The share of P replaced by As is sought at which ZnGeP2 (I-42d) has a mean nearest-neighbour distance of 2.478 Å within 0.006 Å. Each run is a SevenNet-l3i5 calculation in SevenNet. Settings other than 0, 25, 50, 75 and 100 % are not available.

A first run at 75 % yields 2.418 Å.

The value is too low. With only one run, the direction is unknown, so 25 % is tried next and gives 2.383 Å.

The change went the wrong way. At 100 %, on the other side, the result is 2.482 Å.

The result is within the tolerance, so the search stops here, after three runs.